The aim was to find the biaxial strain in the (001) plane at which SiO2 (rutile) has a band gap of 7.825 eV, to within 0.030 eV, using G0W0@PBE calculations in ABINIT 10.8.3. All structures were relaxed with PBE before these calculations. The available runs are restricted to -1.5, -0.75, 0, +0.75 and +1.5 %, and intermediate settings were not computed.

Starting at −0.75 %, we obtain 7.678 eV. The value is below the target, but a single run gives no direction, so we tried −1.5 % next and obtained 7.820 eV. That is close enough to the target, 7.825 eV, and the search stops here after two runs.